Calculations with MACE-MPA-0 in MACE serve to determine the share of Pd replaced by Rh at which Pd8Mo (I4/mmm) reaches a volume per atom of 15.382 Å³, within 0.050 Å³. Calculations can be carried out only at the following settings: 0, 12.5, 62.5, 87.5 and 100 %.

The first run, at 12.5 %, gives 15.237 Å³. Too low so far. With only one run the direction is unknown, so 87.5 % is tried next and gives 14.492 Å³. The last step went the wrong way, so the next run is at 0 %, on the other side. It gives 15.359 Å³. Here the result falls within the tolerance, which concludes the search.